Which of 11 crystals that contain niobium has a minimum direct gap of 3.01 eV, within 0.07 eV? The minimum direct gap is calculated for one candidate at a time, with PBEsol in SIESTA 5.4.2. All geometries had been relaxed with LDA prior to the calculations reported here.

Already available for all candidates is the mean atomic mass, shown in the table.

```
candidate,mean atomic mass (u)
LiNbO3 (R-3c),29.6
LuNbO4 (P-4m2),55.3
LiNbO3 (C2/m),29.6
LaNbO4 (P-4m2),49.3
NaNbO3 (R3c),32.8
NbAlO4 (P-4m2),30.6
TaNbO5 (Pmn2_1),50.6
ScNbO4 (P-4m2),33.6
LiNbO3 (R3c),29.6
TaNbB2O8 (I-4m2),35.3
LiNbO3 (R-3),29.6
```

Earlier results indicate that, for crystals that contain niobium, the minimum direct gap is mostly smaller where the mean atomic mass is higher. The choice of candidates follows this pattern.

1. Calculating LiNbO3 (R3c) first gives a minimum direct gap of 3.42 eV.
2. Since the value is too high, we turn to TaNbB2O8, with a higher mean atomic mass of 35.3 u. The result is 3.04 eV.

That matches the target of 3.01 eV, so this is the crystal that was sought.